Screening crystals of four elements by formation energy

Among 15 crystals of four elements, we look for a formation energy of -0.773 eV/atom within 0.100 eV/atom, computing each candidate with r2SCAN+rVV10 in the unnamed plane-wave code. Before the search starts, we list the volume per atom of each candidate from earlier calculations.

```
candidate,structure,volume per atom (Å³)
TaNbPdSe6,Cm,22.2
HfAl2PbO6,R32,10.3
AlGa2As2P,Pm,21.8
GeBiSbTe4,R3m,31.8
GeSb2Te2S2,R3m,27.0
TaCoTe2Se2,P-6m2,22.7
Pb4Te2SeS,P4/mmm,31.1
Cs3TlSn2Cl12,P-4m2,29.3
WMo3Te5S3,Cm,22.9
V2TeSe2S,P3m1,21.2
YSc2Al3N6,Cm,10.9
BaTi2PbO6,I4mm,12.7
Sr2NbBiO6,Pmm2,16.5
KGe2BiO6,I-42m,10.8
Zn2CdCo6Si3,Cmmm,11.3
```

Earlier results for crystals of four elements show that those with a larger volume per atom mostly have a higher formation energy. This guides the choice of the next candidate.

The search opens with WMo3Te5S3. Its formation energy is -0.516 eV/atom.

Too high. Next comes V2TeSe2S, with a smaller volume per atom of 21.2 Å³. We obtain -0.805 eV/atom.

This crystal is the one the search looks for, and the search ends after two runs.